We have 10 crystals of space group C2/m. We want one whose volume per atom is 35.21 Å³, give or take 0.60 Å³. Candidates are calculated one by one with r2SCAN in VASP 6.6.1. The known values of mean atomic mass for the candidates are as follows.

```
candidate   mean atomic mass (u)
Ge3PbO8                       46
Ta8Ag2O21                     64
Ti3Al2N5                      27
Ta2Nb2V3N7                    57
Zn2GeSnO6                     42
BiSbTe3                      143
MgZn2SnO4                     42
Sn5Se3S2                      89
WMo5                         111
V3WO8                         39
```

Earlier work on crystals of space group C2/m helps here. In those crystals, the volume per atom mostly rises as the mean atomic mass rises. So we pick candidates accordingly.

We begin with WMo5. It gives 15.74 Å³. A higher mean atomic mass should bring the value up. So we try BiSbTe3, at 143 u. The result is 35.21 Å³. The search ends here. This crystal is the one.